**Searching among crystals that contain cadmium for a target transverse speed of sound**

For a set of 15 crystals that contain cadmium, the task is to find one with a transverse speed of sound of 3.387 km/s, within 0.030 km/s. Candidates are calculated one by one with PBEsol in GPAW 26.7.0. Below, the table lists the mean atomic mass of each candidate, which is already known.

```
candidate    structure  mean atomic mass (u)
InCd2AgSe4       I-42m                    95
MgCdO2          P4/mmm                    42
BeCd2Se3         I-4m2                    78
AlCdAgHgTe4        I-4                   120
ZnCdHg2Te4       I-42m                   136
Ca2MgCd3Sb4         Cm                    93
CdSn3S4          Pm-3m                    75
ZnCdTe2          P-4m2                   108
CaCdAu2        Heusler                   137
ZnCd3Te2SeS         Pm                    96
ZnCdSn2As4         I-4                    89
CdZnS2            P3m1                    60
AlGaCdTe4          I-4                   103
Y4Cd3Hg          Im-3m                   112
Cd4Te3S           Pmm2                   108
```

For crystals that contain cadmium, earlier results show that a higher mean atomic mass mostly goes with a lower transverse speed of sound, and the choice of candidates followed this trend.

For the first candidate, AlCdAgHgTe4, the result is 1.597 km/s.

The result is below the target, so we choose a crystal with a lower mean atomic mass, namely MgCdO2 (42 u). It gives 3.401 km/s.

The search stopped here, since this crystal gives the required value within the tolerance.